There are 12 crystals of four elements to choose from, and the aim is a band gap of 1.20 eV, within 0.20 eV. Each candidate's band gap is computed separately at the PBE level in VASP. The candidates, together with their mean atomic mass, already known, are set out below.

| candidate | structure | mean atomic mass (u) |
|---|---|---|
| CsLiTa2O6 | Amm2 | 59.8 |
| NaAgGeO3 | Pmm2 | 41.9 |
| GaInB2Sb4 | Cm | 86.7 |
| Li3PSeS3 | Aem2 | 28.4 |
| ScGaInSb3 | I4mm | 99.1 |
| KLaTi2O6 | I-42m | 37.0 |
| Ca2TiMoO6 | Fm-3m | 32.0 |
| Si4GeSnC4 | P3m1 | 35.2 |
| La2ZrPbO6 | R-3 | 67.2 |
| Li6BrClO2 | P4/mmm | 18.9 |
| Ga2P3H3O9 | P6_3/m | 22.3 |
| GaInSbP | Pm | 84.3 |

Which candidate to try is decided with reference to crystals of four elements, for which earlier work shows that a higher mean atomic mass is mostly accompanied by a smaller band gap.

For Li3PSeS3, the first crystal calculated, the band gap is 2.41 eV.

As the result exceeds the target, the next candidate should have a higher mean atomic mass. NaAgGeO3, with 41.9 u, yields 0.44 eV.

Joining the last two results by a straight line suggests a mean atomic mass near 36.7 u. Among those left, KLaTi2O6 (37.0 u) is the nearest and gives 1.91 eV.

No crystal meeting the target of 1.20 eV was found. On the basis of the results and of the rule by which candidates were chosen, its mean atomic mass ought to lie between 37.0 u and 41.9 u. None of the untried candidates falls there, and the closest result, that of KLaTi2O6, was 1.91 eV.